**Finding the pressure that gives Ir (fcc) its target density**

At which pressure does the density of Ir (fcc) hit 22.858 g/cm³, within 0.040 g/cm³? We find out by running PBE calculations in Quantum ESPRESSO. For this study, runs are limited to 0, 5, 10 and 15 GPa, with nothing in between.

The first run, at 0 GPa, gives 21.990 g/cm³. So far the result is too low. We know that pressure raises the density, so that points to 5 GPa as the next setting. It gives 22.300 g/cm³. The straight line through the two most recent runs hits the target around 14.0 GPa. At 15 GPa, the nearest available setting, we get 22.871 g/cm³. Close enough to the target of 22.858 g/cm³, so we are done after three runs.